Setting the volume per atom of SrSnO3 (cubic perovskite) by biaxial strain in the (111) plane

The volume per atom of SrSnO3 (cubic perovskite) depends on the biaxial strain in the (111) plane. Target: 13.09 Å³, tolerance 0.04 Å³. Each run is a PBEsol calculation in GPAW. Results can be obtained only for -1.5, 0, +1.5 and +3 %.

Run 1 at 0 % gives 13.34 Å³. The last result was too high. The next step follows because stretching a crystal usually gives it more volume. It is −1.5 %, which gives 13.09 Å³. This is within the tolerance. The search ends after two runs.